At which share of Al replaced by Sc does the maximum zone-centre vibration frequency of AlN (P4_2/mnm) reach 765 cm⁻¹, within 10 cm⁻¹? Calculations with r2SCAN in the unnamed plane-wave code should answer this. Keep in mind that runs are restricted to 0, 25, 50, 75 and 100 %.

We start at 100 % and get 669 cm⁻¹. Too low on the first run, at the edge of the range. Only one direction is left to search. With 75 %, the result is 726 cm⁻¹.

The last two runs, joined by a straight line, point to about 58 %. So the next run is at 50 %, the nearest setting available, and it gives 792 cm⁻¹. This search comes up empty. The results for 50 % and 75 %, which are next to each other, bracket 765 cm⁻¹, but neither is within the tolerance. 50 % gets closest, at 792 cm⁻¹. A straight line between them crosses the target at roughly 60 %.

Here are the runs from this text, listed in order.

| share replaced (%) | max. vibration at Γ (cm⁻¹) |
|---|---|
| 100 | 669 |
| 75 | 726 |
| 50 | 792 |